Candidates: 12 films with (001) faces. Wanted: an ionisation energy of 7.1 eV, allowing 0.2 eV. Each is calculated in turn with PBEsol in the unnamed plane-wave code.

Previously calculated mean nearest-neighbour distance per candidate:

| candidate | crystal structure | film | mean nearest-neighbour distance (Å) |
|---|---|---|---|
| Pb2TeSe(001) | C2/m | 7.3 Å | 2.9378 |
| LiAlO2(001) | P4_12_12 | 7.8 Å | 1.7559 |
| KNa2SbS4(001) | I-42m | 3.9 Å | 2.5830 |
| Sr10N5Cl2F3(001) | – | 13 Å, Cl at the surface | 2.5554 |
| Sr2NF(001) | Fd-3m | 13.2 Å | 2.5360 |
| LaAs2(001) | P2_1/c | 10.2 Å | 2.6593 |
| InSb(001) | Pa-3 | 7.9 Å | 2.7933 |
| GdNbO4(001) | I4_1/a | 11.0 Å | 1.9353 |
| NbNiO4(001) | P2/c | 5.0 Å | 1.8454 |
| ZnGeO3(001) | Pnma | 5.0 Å | 1.8574 |
| GeO2(001) | P4_12_12 | 10.8 Å | 1.7275 |
| RuWO4(001) | P-42_1m | 11.3 Å | 1.8809 |

In earlier results for films with (001) faces, a lower ionisation energy was mostly found together with a larger mean nearest-neighbour distance. This steers the choice.

1. Run 1: Pb2TeSe(001), with an ionisation energy of 4.2 eV.
2. Result below target. Next candidate GdNbO4(001), whose mean nearest-neighbour distance of 1.9353 Å is smaller. It gives 7.1 eV.

This crystal meets the target of 7.1 eV. Search ended after two runs.